Here the task is to find the strain along [1-100] under uniaxial stress that brings the minimum direct gap of GaIn3Te2Se2 (P3m1) to 0.578 eV, with a tolerance of 0.005 eV. The runs are done with r2SCAN in VASP. The geometries used here come from an earlier relaxation with PBE+D3(BJ), which is a different method. My calculations are limited to the following settings: -0.5, 0, +0.5 and +1 %.

At +1 % I obtain 0.474 eV. Since the first run sat at the edge of the range and fell short, I can only move in one direction. I take 0 % and obtain 0.544 eV. The linear estimate from the last two runs is about -0.49 %. The nearest setting I can use is -0.5 %, and there I obtain 0.577 eV. The result lies within the tolerance of the target, so I am done after three runs.